# Which biaxial strain in the (001) plane brings AgAu2N (P4/mmm) to the wanted density?

We look for the biaxial strain in the (001) plane at which the density of AgAu2N (P4/mmm) reaches 11.236 g/cm³, within 0.020 g/cm³, and answer this with PBEsol calculations in VASP. We restrict the search to -1, -0.5, 0, +0.5 and +1 %, since the setup allows runs at these settings only.

We begin with a run at -0.5 %, which gives 11.362 g/cm³. The result so far is too high. Since stretching a crystal usually lowers its density, the search moves to 0 %, which gives 11.285 g/cm³. By a linear estimate, the target lies at about +0.32 %. The run at +0.5 %, the nearest available setting, gives 11.208 g/cm³. Between 0 % and +0.5 %, which sit next to each other among the available settings, the result crosses 11.236 g/cm³ without either run landing within the tolerance. The search reports +0.5 % as the closest, at 11.208 g/cm³. Linear interpolation gives about +0.32 %.